We seek the thickness of a film with (111) faces at which Ca2Si (antifluorite) has a minimum direct gap of 0.743 eV. A deviation of 0.020 eV is accepted. The minimum direct gap is calculated with PBE, using FLEUR MaX-R8.1. The crystal structures had been relaxed beforehand with r2SCAN. Runs are possible at 4.1, 8.3, 12.4 and 16.6 Å, and at no other setting.

The first run, at 16.6 Å, gives 0.703 eV.

The value from the first run is too low. That run used the outermost setting, so nothing lies further in that direction. We therefore turn to 8.3 Å, and obtain 0.904 eV.

Since the target falls between the values at 8.3 Å and 16.6 Å, the next setting is 12.4 Å. It yields 0.756 eV.

This is within the tolerance. No further run is needed.